Searching among crystals that contain silver for a crystal with a chosen formation energy

Calculations at the r2SCAN level in VASP are used here to find, one by one, which of 10 crystals that contain silver has a formation energy of 0.234 eV/atom, within 0.050 eV/atom. For all candidates the mean atomic mass is known in advance, as the table shows.

| candidate | structure | mean atomic mass (u) |
|---|---|---|
| CsAgF3 | I4/mcm | 59.55 |
| Zn2Ag4Si2S5O3 | P1 | 51.67 |
| InTlAg2S4 | I-4 | 82.90 |
| AgCl | rock salt | 71.66 |
| Al2Cu5Ag | R-3m | 59.95 |
| Al5AgWMo | P4/mmm | 65.32 |
| Ag8S | F-43m | 99.45 |
| ZnAgRe2 | P4/mmm | 136.42 |
| Al2CuAgTe4 | Ama2 | 91.97 |
| Ni3Ag3Sn2 | Pm | 92.14 |

Among crystals that contain silver, a higher mean atomic mass has mostly gone with a higher formation energy in earlier results, and the choice here follows this.

1. For the first candidate, InTlAg2S4, the formation energy comes out at -0.402 eV/atom.
2. The value lies below the target. A candidate with a higher mean atomic mass is needed. Ag8S, at 99.45 u, gives 0.249 eV/atom.

Here the result is within the tolerance around the target 0.234 eV/atom, so this is the crystal sought.